Which of 11 crystals of three elements has a band gap of 0.58 eV, within 0.10 eV? The band gap is calculated with rVV10 in Quantum ESPRESSO 7.5, one candidate at a time. Structures used here come from an earlier relaxation with PBE. The table lists the known mean atomic mass of every candidate.

```
candidate	mean atomic mass (u)
Zr3Ag4Ge2 (P-62m)	94.49
In3AsN2 (P3m1)	74.57
Li2SnPb (P4/mmm)	84.95
AlIn3N4 (Pm-3m)	53.43
Sc4InN5 (Immm)	36.47
Al5BN6 (P1)	19.15
Zr4C3N (Pm-3m)	51.87
TiWSi4 (C2/m)	57.34
YScO3 (P3m1)	36.37
Mg4ZrN4 (P-43m)	27.16
SiGeO4 (P2_1)	27.45
```

For crystals of three elements, earlier results link the mean atomic mass to the band gap: where the mean atomic mass is higher, the band gap is mostly smaller. The choice of candidates follows this.

1. The first candidate is SiGeO4, with a band gap of 3.62 eV.
2. The target lies below this value, so In3AsN2, at a higher mean atomic mass of 74.57 u, is calculated next: 0.00 eV.
3. This is too low, so a crystal with a lower mean atomic mass is next: TiWSi4, at 57.34 u. It gives 0.00 eV.
4. Since the value is below the target, AlIn3N4 is chosen for its lower mean atomic mass of 53.43 u. Its result is 0.33 eV.
5. Too low, so the search moves to a lower mean atomic mass. Sc4InN5, with 36.47 u, gives 0.63 eV.

This is the crystal that was looked for, and the search ends.